We look for a crystal among 15 crystals that contain silicon whose mean nearest-neighbour distance is 1.731 Å, to within 0.030 Å. Each candidate is calculated in turn, using r2SCAN+rVV10 in VASP 6.6.1. Each candidate's mean atomic mass is already known. The table below shows these values.

```
candidate	structure	mean atomic mass (u)
ScInSi2O7	C2	30
SiC2N4	Pn-3m	15
ZrSi4Ge2C3	R3m	38
SiSnC	P3m1	53
Pt2Si	P6_3/mmc	139
Pt3WSi4	Pm	110
Si11Ge3	Imm2	38
SiTe2	P2_1/c	94
SiSn	R3m	73
ZnSiN2	P-6m2	30
Hf2TaNiSi4	Pm	89
Si7Sn	I-42m	39
Si2SnC3	P3m1	35
NbW2Si6	C222	70
SiGe2	P3m1	58
```

For crystals that contain silicon, earlier results link the mean atomic mass and the mean nearest-neighbour distance. Where the mean atomic mass is higher, the mean nearest-neighbour distance is mostly larger. This guides the selection.

We start with Pt3WSi4. The calculation gives 2.449 Å.

Too high, so we move to a lower mean atomic mass. The candidate is Si7Sn, at 39 u. The calculation yields 2.378 Å.

The target is lower than this result. A candidate with a lower mean atomic mass is therefore chosen. SiC2N4, at 15 u, gives 1.269 Å.

The value is below the target. The next candidate needs a higher mean atomic mass. Si11Ge3 has 38 u and gives 2.367 Å.

This is too high. A crystal with a lower mean atomic mass is next: ScInSi2O7, with 30 u. It gives 1.712 Å.

This crystal meets the requirement. The search ends after five runs.